Required biaxial strain in the (11-20) plane for a target volume per atom in Y2O3 (P-3m1)

We need the biaxial strain in the (11-20) plane that brings the volume per atom of Y2O3 (P-3m1) to 13.54 Å³, within 0.02 Å³. Runs are made with PBEsol in VASP. Runs are possible at 0, +1, +2 and +3 % only.

Run 1 at +1 % gives 13.39 Å³.
The value so far is too low. Since stretching a crystal usually gives it more volume, the next setting is +3 %. It gives 13.68 Å³.
A straight line through the last two runs reaches the target at about +2.0 %. The nearest available setting is +2 %. It gives 13.53 Å³.
The run at +2 % gives 13.53 Å³. This is within tolerance. Done in three runs.